Which of the 12 crystals of the Cu3Au type has a density of 9.29 g/cm³? A result within 0.20 g/cm³ is accepted, and the density is obtained for each candidate separately from WC calculations in Quantum ESPRESSO. The following table gives the known mean atomic mass of every candidate.

| candidate | mean atomic mass (u) |
|---|---|
| AlFe3 | 48.6 |
| Li3Au | 54.4 |
| ScIn3 | 97.4 |
| YTl3 | 175.5 |
| TaPd3 | 125.1 |
| YIn3 | 108.3 |
| LuIn3 | 129.9 |
| FePd3 | 93.8 |
| LaIn3 | 120.8 |
| YSn3 | 111.3 |
| YPb3 | 177.6 |
| MgIn3 | 92.2 |

The selection is guided by earlier results for crystals of the Cu3Au type, in which a higher mean atomic mass mostly accompanies a higher density. MgIn3 is calculated first. The result is 6.37 g/cm³. Since the result falls short of the target, the next candidate should have a higher mean atomic mass. LuIn3 is chosen (129.9 u), and 9.27 g/cm³ is obtained. This crystal meets the target within the tolerance, and no further candidates are examined after two runs.